### Tuning the band gap of ZnHgSe2 (R3m) by thickness of a film with (11-20) faces

Using VASP 6.6.1 with HSE06, we searched for the thickness of a film with (11-20) faces that brought the band gap of ZnHgSe2 (R3m) to 2.04 eV, within a tolerance of 0.04 eV. The geometries were taken from an earlier relaxation with r2SCAN. Only the settings 4.1, 6.2, 8.3 and 10.4 Å were available for the calculations.

The search began at 8.3 Å, which gave 1.93 eV. With the value below the target and only one run available, the direction was unknown. A second run at 4.1 Å gave 2.54 eV. Because the target lay between the results at 4.1 Å and 8.3 Å, the search continued at 6.2 Å, which gave 2.04 eV. This met the target of 2.04 eV within the tolerance, completing the search after three runs.